The aim is to find the share of Al replaced by Ga at which the lattice parameter c of LiAlO2 (P4_12_12) equals 6.4397 Å, within a tolerance of 0.0070 Å. The calculations use PBE in VASP 6.6.1. The set of settings at which calculations were possible is limited to 0, 25, 50, 75 and 100 %.

The starting point is 50 %, for which the calculation returns 6.3625 Å.
As the value is too low and the direction of change is not yet known, a further calculation is performed at 25 %. It gives 6.3334 Å.
As the last step led away from the target, the next setting, 100 %, is chosen on the other side. It gives 6.4358 Å.
The target is thus reached within the tolerance, and the search ends here.